Finding the strain along [0001] under uniaxial stress that gives Zn2SeS (P3m1) the wanted volume per atom

We want to find the strain along [0001] under uniaxial stress at which Zn2SeS (P3m1) has a volume per atom of 20.572 Å³, give or take 0.010 Å³. To find it, we run PBEsol in VASP 6.6.1. Runs exist for -2.25, -1.5, -0.75 and 0 %. Those are the only settings we can pick from.

At -0.75 %, the first calculation comes out at 20.725 Å³. The value so far is too high. We know that stretching a crystal usually gives it more volume, so the next setting should lie on the side that corrects this. That points to -1.5 %, which gives 20.649 Å³. If we draw a straight line through the last two runs, it reaches the target at about -2.26 %. The nearest setting we can use is -2.25 %, and that gives 20.576 Å³. So the result falls within the tolerance, and the search is finished after three runs.